I am looking for a crystal among 10 crystals that contain gallium whose formation energy is -0.40 eV/atom, within 0.04 eV/atom. Each candidate is calculated in turn with r2SCAN in VASP 6.6.1.

For each candidate, the table below lists the mean nearest-neighbour distance from earlier calculations.

\begin{tabular}{lr}
\hline
candidate & mean nearest-neighbour distance (Å) \\
\hline
AlGa3InAs4N (Cm) & 2.28 \\
Al2GaInSb4 (Cm) & 2.68 \\
AlGaIn2As4 (Cm) & 2.50 \\
NbGaO2 (R-3m) & 2.13 \\
AlGa4P3N2 (R3m) & 2.13 \\
GaCdCuO3 (P3m1) & 2.10 \\
GaAuHg2Se3S (Cm) & 2.44 \\
Ga7Sb2As5 (R3m) & 2.48 \\
Mn2GaAgSe4 (I-42m) & 2.48 \\
AlGa6Sb7 (Imm2) & 2.66 \\
\hline
\end{tabular}

Earlier results for crystals that contain gallium show that those with a larger mean nearest-neighbour distance mostly have a higher formation energy. This guides the choice of the next candidate. I start with GaCdCuO3, which gives -1.17 eV/atom. That is too low, so the next candidate should have a larger mean nearest-neighbour distance: GaAuHg2Se3S, with 2.44 Å. It gives -0.32 eV/atom. That is too high, so the next candidate should have a smaller mean nearest-neighbour distance: NbGaO2, with 2.13 Å. It gives -1.85 eV/atom. Below target. The next choice is AlGa3InAs4N, with a larger mean nearest-neighbour distance of 2.28 Å, giving -0.39 eV/atom. With this, the crystal that meets the target of -0.40 eV/atom is found, and the search ends.